**Finding the share of Se replaced by S at which HfSe2 (CdI2 type) reaches a given band gap**

Search for the share of Se replaced by S that brings the band gap of HfSe2 (CdI2 type) to 0.868 eV, within 0.020 eV, using rev-vdW-DF2 calculations in CP2K. We are restricted to 0, 16.7, 50, 83.3 and 100 %. Any other setting cannot be run.

First run at 50 %: 0.709 eV.

Result below target, direction not yet known. A further run at 83.3 % gives 0.866 eV. This is close enough to 0.868 eV, so the search ends here, after two runs.